Selection of a crystal by formation energy from crystals of space group R3m that contain phosphorus

We screen 13 crystals of space group R3m that contain phosphorus for a formation energy of -0.5098 eV/atom, within 0.0500 eV/atom, calculating one candidate after another with PBE in Quantum ESPRESSO.

The mean atomic mass of each candidate is already known:

```json
[
  {"candidate": "B5PN4", "mean atomic mass (u)": 14},
  {"candidate": "AlIn4As3P2", "mean atomic mass (u)": 77},
  {"candidate": "SnSb2P2I2", "mean atomic mass (u)": 97},
  {"candidate": "PbSb2P2I2", "mean atomic mass (u)": 109},
  {"candidate": "GaB4PN4", "mean atomic mass (u)": 20},
  {"candidate": "Al2GaIn4P7", "mean atomic mass (u)": 57},
  {"candidate": "CaMgPI", "mean atomic mass (u)": 56},
  {"candidate": "Al2Ga3AsP4", "mean atomic mass (u)": 46},
  {"candidate": "Al2PN", "mean atomic mass (u)": 25},
  {"candidate": "AlB4PN4", "mean atomic mass (u)": 16},
  {"candidate": "AlSbAsP", "mean atomic mass (u)": 64},
  {"candidate": "InB4PN4", "mean atomic mass (u)": 25},
  {"candidate": "CsScPBr", "mean atomic mass (u)": 72}
]
```

In crystals of space group R3m that contain phosphorus, earlier results link a higher mean atomic mass mostly to a higher formation energy. This trend guides which candidate comes next.

1. We start with Al2PN, which gives -0.6712 eV/atom.
2. The value is below the target. A candidate with a higher mean atomic mass, Al2Ga3AsP4 at 46 u, gives -0.4838 eV/atom.

This lies within tolerance, so this crystal is the one sought.